The pressure is sought at which the lattice parameter c of MgGeO3 (R-3) comes to 13.868 Å, within 0.010 Å. The lattice parameter c is calculated with PET-OMat-S in UPET 0.3.1. The admissible settings are 0, 1.5, 3 and 6 GPa, and no others.

The first run is at 0 GPa and gives 13.928 Å.

It is known that pressure usually shortens the lattice parameters. With the value too high, the search moves to 3 GPa, which gives 13.817 Å.

Estimate (straight line, last two runs): 1.6 GPa. Available setting closest to it: 1.5 GPa, with 13.871 Å.

That meets the target of 13.868 Å within the tolerance, so no further run is needed.